Here we have 10 sheets that contain tin, and we want the one whose ionisation energy is 6.127 eV, give or take 0.050 eV. The ionisation energy of each candidate gets calculated with PBE in VASP 6.6.1, one after the other. Just so it's clear where the structures come from, they had been relaxed with PBEsol beforehand, not with the method used for these values.

From earlier calculations we already know the band gap of each candidate:

```
candidate      band gap (eV)
GeSnSb4Te6Se2            0.5
Sn3Se2S4                 1.0
Sn3Se4S2                 1.0
CdSnP2S6                 1.9
PtSnSe3S                 0.8
GeSnSb4Te4Se4            0.2
PtSnS4                   1.3
ZrTiSnSe6                0.2
GeSnO4                   3.0
GeSnSb4Te2Se6            0.4
```

Here is what guides the choice: among sheets that contain tin, a larger band gap mostly goes with a higher ionisation energy, going by earlier results.

We start with GeSnO4, whose ionisation energy comes out as 8.415 eV. The value is too high. A crystal with a smaller band gap is taken next, Sn3Se2S4 (1.0 eV), and gives 6.145 eV. So this is the crystal we were looking for.